Tuning the volume per atom of MgSnO2 (P4mm) by pressure

For MgSnO2 (P4mm), the question is which pressure gives a volume per atom of 16.08 Å³ within 0.10 Å³. Each run is an RPBE+D3 calculation in VASP. Calculations are available only at 0, 2, 4 and 8 GPa.

At 0 GPa, the starting point, the result is 17.01 Å³.

The value so far is too high. Since pressure lowers the volume per atom, the next run uses 2 GPa, which gives 16.05 Å³.

With this run the target of 16.08 Å³ is reached within the tolerance, after two runs in all.

By interpolation between runs, 16.08 Å³ corresponds to roughly 1.94 GPa.